# Target lattice parameter c for Ge (diamond): search over the share of Ge replaced by Sn

The aim is to find the share of Ge replaced by Sn at which Ge (diamond) has a lattice parameter c of 6.066 Å, to within 0.040 Å. Calculations use PBEsol in SIESTA 5.4.2. Calculations can be done at 0, 25, 50, 75 and 100 % only.

The first run, at 75 %, gives 6.382 Å. Too high. A second run at 25 % is needed to see the trend. It gives 5.963 Å. The target lies between the results at 25 % and 75 %. The next run is at 50 %, between the two. It gives 6.153 Å. Between 25 % and 50 % there is no further setting to try. Their results enclose 6.066 Å, yet neither is within the tolerance. The closer one is 50 %, at 6.153 Å. A linear estimate places the target near 39 %.